This search runs through 15 crystals that contain yttrium, one calculation at a time, until one has a formation energy of −0.69 eV/atom, within 0.10 eV/atom. All calculations use PBEsol in SIESTA.

Each candidate comes with a known mean atomic mass, as listed here.

| candidate | structure | mean atomic mass (u) |
|---|---|---|
| YGa3Ni | Cmmm | 71.35 |
| YZnIn | Imma | 89.70 |
| Y2PBr3 | P4/mmm | 74.75 |
| YNbO4 | Cmmm | 40.97 |
| YCuAsP | P4/nmm | 64.59 |
| YSc4N5 | Immm | 33.88 |
| Sr2YVO6 | Fm-3m | 41.11 |
| LaYRu6Si4 | Pmmm | 78.88 |
| YAl3O6 | R3 | 26.58 |
| LuYAl6 | P4/mmm | 53.22 |
| LaY2AlO6 | P3m1 | 43.97 |
| YBi2 | Cmce | 168.96 |
| BaYSiH | P-6m2 | 63.83 |
| YHF2 | P4/mmm | 31.98 |
| LuYAg6 | R-3m | 113.89 |

For crystals that contain yttrium, earlier results suggest a useful rule: where the mean atomic mass is higher, the formation energy is mostly higher too. This helps decide which candidate to try.

1. The calculation for Y2PBr3, the first candidate, gives −1.71 eV/atom.
2. This is too low, so the next candidate should have a higher mean atomic mass: LuYAg6, with 113.89 u. It gives −0.23 eV/atom.
3. A straight line through the last two results puts the target at a mean atomic mass of about 101.72 u. Of the candidates left, YZnIn comes nearest (89.70 u), and it gives −0.40 eV/atom.
4. The result is above the target. Turning to a crystal with a lower mean atomic mass, we pick LaYRu6Si4 (78.88 u) and get −0.65 eV/atom.

That result lies within the tolerance, which makes this crystal the one being sought. The search ends after four runs.